# Finding the share of As replaced by Sb that gives AlAs (zinc blende) a chosen bulk modulus

The task was to set the share of As replaced by Sb so that AlAs (zinc blende) had a bulk modulus of 58 GPa, within 1 GPa. Calculations with PBEsol in VASP 6.6.1 answered it. Runs were possible only at 0, 25, 50, 75 and 100 %.

First we tried 100 %. That gave 54 GPa.

The first run had used the setting at one end of the range. Its result was too low. Only settings on one side were left. The next was 75 %. It gave 58 GPa.

That met the tolerance. The search was over after two runs.